This search determines the biaxial strain in the (001) plane that brings the volume per atom of BaSrZr2O6 (P4/mmm) to 15.05 Å³ (tolerance 0.05 Å³). Each run is a rigid-ion Morse calculation in LAMMPS 22 Jul 2025. Runs are available only at -2, -1, 0, +1 and +2 %.

At 0 %, the starting point, the result is 14.58 Å³. The current value is too low, and stretching a crystal usually gives it more volume. This points to +1 % as the next setting. It gives 14.81 Å³. A linear estimate from the last two runs puts the target near +2.0 %. The closest setting available is +2 %, and it yields 15.05 Å³. The result matches the target of 15.05 Å³ within the tolerance, so the search stops after three runs.